**A hunt through films with (001) faces for a target maximum atomic spin moment**

We are looking for a crystal with a maximum atomic spin moment of 1.72 μB, within 0.09 μB, among 13 films with (001) faces. The maximum atomic spin moment of each candidate is calculated with PBEsol in GPAW, one by one. The table below collects the density of states near the Fermi level of each candidate, taken from earlier calculations.

| candidate | crystal structure | film | DOS within 0.2 eV of the Fermi level (states/eV per atom) |
|---|---|---|---|
| CoCu(001) | Pmmn | 20.1 Å | 0.90 |
| Co3Cu2(001) | C2/m | 3.9 Å | 1.17 |
| FeCo(001) | P2/c | 3.4 Å | 1.00 |
| CoNi4(001) | C2/m | 10.5 Å | 1.49 |
| CoNi2Pd(001) | – | 9 Å, Co at the surface | 1.51 |
| Fe2CoPt(001) | Cmcm | 6.1 Å | 0.88 |
| MnGaFeAs(001) | P2_1 | 4.7 Å | 0.57 |
| Co2Si(001) | Pnma | 3.5 Å | 1.09 |
| Co3Pd2(001) | C2/m | 12.3 Å | 1.08 |
| TaFeO4(001) | P2_1/c | 10.2 Å | 0.39 |
| Ni3Ru2(001) | – | 9 Å, Ru at the surface | 1.59 |
| Al2CoPt(001) | P2_1 | 4.7 Å | 0.77 |
| Ni2CuPd(001) | – | 9 Å, Cu at the surface | 1.45 |

Earlier results for films with (001) faces offer a useful guide: those with a higher density of states near the Fermi level mostly have a smaller maximum atomic spin moment. Our first calculation, for FeCo(001), gives 2.79 μB. That is too high, so the next pick has a higher density of states near the Fermi level: Ni2CuPd(001), at 1.45 states/eV per atom. It gives 0.65 μB. On a straight line through the last two results, the target falls at a density of states near the Fermi level of about 1.23 states/eV per atom. So we try Co3Cu2(001), the closest one left at 1.17 states/eV per atom, and get 1.72 μB. That settles it: this crystal is the one we were after.